# Tuning the minimum direct gap of SiHCl2 (P2_1/c) by pressure

Which pressure gives SiHCl2 (P2_1/c) a minimum direct gap of 6.819 eV? The tolerance is 0.030 eV. Runs with GLLB-SC in GPAW 26.7.0 settle this. Relaxation of the structures was done separately, with r2SCAN+rVV10. Only the settings 0, 2, 4 and 6 GPa are available for runs.

Run one is at 0 GPa. It gives 7.380 eV. The first setting tried was the outermost one available. The value it produced was too high. Only one direction is left open. The next run uses 4 GPa and returns 6.950 eV. A straight line through the last two runs reaches the target at about 5.2 GPa. The nearest available setting is 6 GPa. It gives 6.799 eV. The tolerance is met. The search is complete after three runs.